Target band gap of GeSe (Pnma): scan over biaxial strain in the (100) plane

At which biaxial strain in the (100) plane does the band gap of GeSe (Pnma) come to 1.3 eV, within 0.1 eV? Runs with GLLB-SC in GPAW were made to find out. These calculations used structures relaxed previously with rVV10. Only the settings -2, -1, 0, +1 and +2 % were available for the runs.

The first run, at 0 %, gave 1.6 eV. The value was too high. With only one run, the direction was unknown, so a second run followed at +2 %, giving 1.8 eV. The last two runs, joined by a straight line, met the target near -3.0 %. The next run used -2 %, as near as was available, and gave 1.0 eV. With the target between the values at -2 % and 0 %, the next run was placed at -1 %. It gave 1.3 eV. This was within the tolerance, and the search ended after four runs.